The aim of this numerical experiment is to find, among 12 films with (111) faces that contain gold, one whose surface energy is 0.6 J/m² within 0.1 J/m². The surface energy is calculated with PBEsol in VASP, one candidate at a time. Earlier calculations provide the mean nearest-neighbour distance for every candidate, and these values are collected in the table below.

| candidate | crystal structure | film | mean nearest-neighbour distance (Å) |
|---|---|---|---|
| LiAu3(111) | Cu3Au type | 4.6 Å | 2.7944 |
| AuPd3(111) | Cu3Au type | 11.3 Å | 2.7626 |
| NiAu3(111) | Cu3Au type | 9.1 Å | 2.7212 |
| Au(111) | bcc | 3.7 Å | 2.6771 |
| Au3Pt(111) | Cu3Au type | 4.7 Å | 2.8013 |
| Co3Au(111) | Cu3Au type | 6.3 Å | 2.4435 |
| Cd3Au(111) | Cu3Au type | 4.9 Å | 2.9726 |
| In2Au(111) | antifluorite | 15.1 Å | 2.8307 |
| CuAu3(111) | Cu3Au type | 11.5 Å | 2.7596 |
| Al2Au(111) | antifluorite | 13.9 Å | 2.5723 |
| ZnAu3(111) | Cu3Au type | 7.0 Å | 2.8166 |
| Ag3Au(111) | Cu3Au type | 4.7 Å | 2.8646 |

The choice of candidate follows a trend seen in earlier results for films with (111) faces that contain gold: where the mean nearest-neighbour distance is larger, the surface energy is mostly lower.

1. The first candidate is Au3Pt(111), for which the surface energy comes out as 1.3 J/m².
2. Because the last result is too high, we move to Ag3Au(111), whose mean nearest-neighbour distance of 2.8646 Å is larger. The calculation yields 1.0 J/m².
3. By a straight line through the last two results, the target lies near a mean nearest-neighbour distance of 2.9490 Å. Cd3Au(111) comes closest among the rest (2.9726 Å) and gives 0.6 J/m².

That agrees with the target of 0.6 J/m² closely enough, so this is the crystal in question, and the search stops.